Tuning the volume per atom of Ba2ZnTeO6 (Fm-3m) by biaxial strain in the (001) plane

Runs with PET-OMAD-S in UPET 0.3.1 are used to find the biaxial strain in the (001) plane at which Ba2ZnTeO6 (Fm-3m) reaches a volume per atom of 13.45 Å³. A deviation of up to 0.03 Å³ is accepted. Calculations can be done for -2, -1, 0, +1 and +2 % and for no other setting.

First run: at 0 %, the value is 13.69 Å³. The value so far is too high. We know that stretching a crystal usually gives it more volume. This points to −2 % as the next setting. It gives 13.45 Å³. This is close enough to the target of 13.45 Å³. The search is complete.